### Searching over the share of Ba replaced by Na to reach a target lattice parameter c for BaSi2 (CdI2 type)

We searched for the share of Ba replaced by Na at which BaSi2 (CdI2 type) had a lattice parameter c of 5.22 Å, allowing a deviation of 0.01 Å. All runs used PBEsol in the unnamed code. We restricted ourselves to 0, 5.56, 11.11 and 16.67 %, because no calculations could be carried out at any other setting.

We started at 0 % and got 5.18 Å.
We had started at one end of the range, and the result there was already too low. Because no setting lay further out on that side, the search could only continue in the other direction. The next run used 5.56 % and returned 5.22 Å.
That result fell within the tolerance of the target, and we ended the search after two runs.